Calculations with PET-OMat-S in UPET determine the transverse speed of sound of 14 crystals of space group I4/mmm, one at a time, until one comes to 4.23 km/s, within 0.10 km/s. For each candidate, the mean atomic mass is known in advance:

```json
[
  {"candidate": "LaMn4In8", "mean atomic mass (u)": 98.25},
  {"candidate": "YSc4N5", "mean atomic mass (u)": 33.88},
  {"candidate": "HgPb2Te2Se", "mean atomic mass (u)": 158.19},
  {"candidate": "Co4Pd", "mean atomic mass (u)": 68.43},
  {"candidate": "InNi2Cu", "mean atomic mass (u)": 73.94},
  {"candidate": "Sc2InN3", "mean atomic mass (u)": 41.13},
  {"candidate": "Hf4CN2", "mean atomic mass (u)": 107.71},
  {"candidate": "Fe4Co5NiRu2", "mean atomic mass (u)": 64.91},
  {"candidate": "Al4Co2CuRu", "mean atomic mass (u)": 48.80},
  {"candidate": "Ag3AuCl4", "mean atomic mass (u)": 82.80},
  {"candidate": "Hf4NbC5", "mean atomic mass (u)": 86.69},
  {"candidate": "Mn4Al3", "mean atomic mass (u)": 42.96},
  {"candidate": "NiIr2Si6", "mean atomic mass (u)": 67.96},
  {"candidate": "Cd2Pt10AsP", "mean atomic mass (u)": 162.97}
]
```

Earlier data on crystals of space group I4/mmm show that the transverse speed of sound is mostly lower where the mean atomic mass is higher. This holds for crystals of space group I4/mmm and directs the search.

First, Co4Pd is calculated: 3.03 km/s. This is too low, so a crystal with a lower mean atomic mass is next: YSc4N5, at 33.88 u. It gives 5.52 km/s. The last two results, joined by a straight line, point to a mean atomic mass of about 51.78 u. Al4Co2CuRu, at 48.80 u, is the closest left and gives 3.69 km/s. A straight line through the last two points suggests a mean atomic mass of about 44.40 u, so Mn4Al3, with 42.96 u, is next. It gives 4.26 km/s. This is the crystal that was looked for, and the search ends.